### Selection among crystals that contain niobium by entropy at 298 K

Among 9 crystals that contain niobium, one with an entropy at 298 K of 34.91 J/(K·mol of atoms) to within 0.40 J/(K·mol of atoms) is sought. Candidates are calculated one after another, using PBEsol in VASP.

Earlier calculations give the following values of mean nearest-neighbour distance for the candidates.

```
candidate            mean nearest-neighbour distance (Å)
NbPt (Pmma)                                       2.7684
Nb4Fe4Sb3As (P-43m)                               2.5095
TaNbRu2Sb2 (P-4m2)                                2.6505
NbCu3S4 (P-43m)                                   2.3158
NbMo3 (Fm-3m)                                     2.7377
NbAlRh2 (P4/mmm)                                  2.6146
NbMo2 (I4/mmm)                                    2.7299
KNbO3 (R3m)                                       2.0724
NbP2 (C2/m)                                       2.4475
```

The selection relies on a trend seen in earlier results for crystals that contain niobium: a larger mean nearest-neighbour distance mostly accompanies a higher entropy at 298 K.

The first calculation, for NbCu3S4, gives 29.39 J/(K·mol of atoms).

This is below the target, so a crystal with a larger mean nearest-neighbour distance is taken next: NbAlRh2, with a mean nearest-neighbour distance of 2.6146 Å. It gives 29.15 J/(K·mol of atoms).

Contrary to expectation from the mean nearest-neighbour distance, the result for NbAlRh2 is further from the target. The search proceeds with the remaining candidates. With the value too low, the next choice is NbPt, whose mean nearest-neighbour distance of 2.7684 Å is larger. The calculation gives 35.07 J/(K·mol of atoms).

With this result the target of 34.91 J/(K·mol of atoms) is met within the tolerance, and the search among the crystals ends here.